At what pressure does the band gap of Zn2HgTe2Se (P3m1) reach 0.83 eV, to within 0.01 eV? Calculations with B3LYP in PySCF 2.15.1 answer the question. The crystal structures had already been relaxed with PBEsol before these calculations were made. Any answer has to come from a short list, since runs are available at 0, 2, 4 and 6 GPa and nowhere in between.

We begin at 4 GPa, which yields 0.96 eV.

The result lies above the target. To learn which way to move, we need a second point, so the next run is at 2 GPa. It comes out at 0.90 eV.

A linear estimate from the last two runs points to roughly -0.3 GPa, so the next run is at 0 GPa, the nearest available, giving 0.82 eV.

With 0.82 eV at 0 GPa, the target is met, after three runs in all.